The task is to find which of 12 sheets that contain germanium has a minimum direct gap of 1.348 eV, within 0.040 eV. The minimum direct gap is calculated for one candidate at a time with LDA in VASP. Earlier calculations give the mean nearest-neighbour distance of each candidate, listed below.

| candidate | mean nearest-neighbour distance (Å) |
|---|---|
| GeBiSbTe4 | 2.96 |
| GeS | 2.36 |
| Ba2GeSnSe4 | 2.82 |
| GeSb2Te3Se | 2.88 |
| Ba2GeSnS4 | 2.69 |
| GeBi2Te3S | 2.89 |
| Ba2GeSnTe4 | 3.01 |
| MgGe2O3 | 1.96 |
| Ge2Bi2Se5 | 2.80 |
| InGeBiSe4 | 2.72 |
| Sc2GeTe4 | 2.85 |
| InGeBiS4 | 2.59 |

Among sheets that contain germanium, a larger mean nearest-neighbour distance mostly goes with a smaller minimum direct gap, according to earlier results. This guides the choice of candidates.

1. Calculation of Ba2GeSnSe4 comes first and gives 0.474 eV.
2. The result lies below the target. Next is GeS, whose mean nearest-neighbour distance of 2.36 Å is smaller, and the calculation gives 1.357 eV.

That is within the tolerance, which ends the search with this crystal.